## Progress on screening crystals with the cubic perovskite structure by formation energy

The task is to pick out, from 13 crystals with the cubic perovskite structure, one with a formation energy of −2.034 eV/atom within 0.090 eV/atom. The candidates are calculated singly with r2SCAN in VASP 6.6.1.

Earlier calculations already give the volume per atom of each candidate, listed below.

| candidate | volume per atom (Å³) |
|---|---|
| ZrSnO3 | 14.252 |
| YScO3 | 12.748 |
| RbSnI3 | 48.269 |
| RbGeBr3 | 33.045 |
| NaHgCl3 | 29.026 |
| SiPbO3 | 10.104 |
| BaBiO3 | 16.787 |
| GaInO3 | 10.952 |
| KNbO3 | 12.762 |
| CsCdBr3 | 34.109 |
| PbTiO3 | 12.124 |
| YAlO3 | 9.966 |
| NaPbI3 | 50.395 |

For crystals with the cubic perovskite structure, past results suggest that a higher formation energy usually comes with a larger volume per atom. We pick candidates with that in mind.

First up is KNbO3, with a formation energy of −2.820 eV/atom. The result is below the target, so the next pick has a larger volume per atom. That is NaHgCl3, with 29.026 Å³, and it gives −1.084 eV/atom. From the last two points, a straight line suggests a volume per atom of about 20.126 Å³. We picked BaBiO3, the closest remaining candidate at 16.787 Å³, and got −2.006 eV/atom. This is the one we were looking for, found after three runs.